You wanted to know what biaxial strain in the (0001) plane brings the band gap of Zn4TeSe2S (P3m1) to 0.936 eV, give or take 0.008 eV. I ran r2SCAN calculations in VASP to find out. We can run at -2, -1, 0, +1 and +2 %, but not at anything in between or beyond those.

Starting at 0 %, I obtained 0.867 eV.

This falls short of the target. With only one point it is unclear in which direction to move, so the next run was at −2 %, which gave 0.768 eV.

Drawing a straight line through the last two results gives about +1.4 % for the target. The closest setting I could use was +1 %, and there the result was 0.903 eV.

Going by a straight line through the two most recent runs, the target should lie near +1.7 %. I used the nearest available setting, +2 %, which gave 0.931 eV.

That falls within the tolerance, so no further runs were needed.